This search looks for the biaxial strain in its plane at which the minimum direct gap of WMoSe2S2 (single layer) comes to 1.53 eV, within 0.01 eV, using PBE in Quantum ESPRESSO. Our setup supports runs at -0.8, 0, +0.8 and +1.6 % only.

The search begins at 0 %, with a result of 1.62 eV. Too high, and with only one run the right direction is unclear, so we probe +0.8 %, which returns 1.53 eV. With the result inside the tolerance around the target of 1.53 eV, the search finishes after two runs.